A search of crystals of two elements for a target maximum zone-centre phonon frequency without LO shift

Our question is which of 10 crystals of two elements has a maximum zone-centre phonon frequency without LO shift equal to 490 cm⁻¹, within a tolerance of 10 cm⁻¹. We answer it by calculating one candidate at a time, with LDA in VASP 6.6.1.

We start from earlier calculations, which provide the mean nearest-neighbour distance of each candidate. The following table summarizes them.

```
candidate	mean nearest-neighbour distance (Å)
Nb3Sb (Pm-3n)	2.680
LiF (zinc blende)	1.822
Mg2Sb (antifluorite)	2.940
LaGe3 (Cu3Au type)	3.079
NiAg (WC type)	2.643
CdF2 (fluorite)	2.302
Si3Ge (P3m1)	2.355
HfO2 (Pca2_1)	2.042
ZnAl2 (CdI2 type)	2.761
ScAl (CsCl type)	2.867
```

Among crystals of two elements, a larger mean nearest-neighbour distance has mostly gone together with a lower maximum zone-centre phonon frequency without LO shift in earlier results. This helps us decide which candidate to try next.

A first calculation is made for HfO2. The result is 752 cm⁻¹. This is too high, so we next choose a crystal with a larger mean nearest-neighbour distance: NiAg, whose mean nearest-neighbour distance is 2.643 Å. It gives 254 cm⁻¹. If we draw a straight line through the last two results, we expect the target near a mean nearest-neighbour distance of 2.358 Å. The closest remaining crystal is Si3Ge (2.355 Å), which yields 494 cm⁻¹. With this result we have found the crystal we were looking for, and no further candidates need to be examined.